The question was at which thickness of a film with (11-20) faces the density of states near the Fermi level of TaN (WC type) reaches 0.516 states/eV per atom, to within 0.006 states/eV per atom. I've tried to answer it with PW91 calculations in SIESTA 5.4.2. These calculations start from structures relaxed earlier with PBEsol. I should mention that I'm limited to 5.9, 7.3, 8.8 and 10.2 Å, and runs at any other setting aren't possible.

To begin with I did a run at 8.8 Å and got 0.502 states/eV per atom.

Since the result is below the target and one run says nothing about the direction, I ran a second calculation at 7.3 Å, which came to 0.517 states/eV per atom. That falls within the tolerance, so no further runs were needed.